### K2TaNbO6 (P4/mmm): adjusting the pressure to match a given volume per atom

Here is a search problem. For K2TaNbO6 (P4/mmm), at which pressure does the volume per atom come to 11.8 Å³ within 0.1 Å³? The runs use LDA in SIESTA 5.4.2. Only the settings 0, 5, 10 and 15 GPa are open to us, so we work with these.

We start at 0 GPa. The result is 12.3 Å³. So far the result is too high. Here it helps that pressure lowers the volume per atom. Following that, we move to 5 GPa, which gives 12.1 Å³. That step helped but fell short. Going on to 15 GPa gives 11.6 Å³. A straight line through the last two runs reaches the target at about 11.0 GPa. The nearest available setting is 10 GPa, and it gives 11.8 Å³. The result falls within the tolerance, so the search is finished after four runs.